The pressure is varied for AlGa3O6 (Cm). The aim is a minimum direct gap of 2.87 eV, with a tolerance of 0.02 eV. GPAW computes each run with RPBE+D3. The structures used here come from a relaxation with PBEsol. The search is limited to the settings 0, 3, 6, 9 and 12 GPa.

A run at 0 GPa comes first. It returns 2.75 eV. An extreme setting was tried first. The value there is too low. Only one direction is left open. Setting 3 GPa is run next. It yields 2.87 eV. This is close enough. The search is complete after two runs.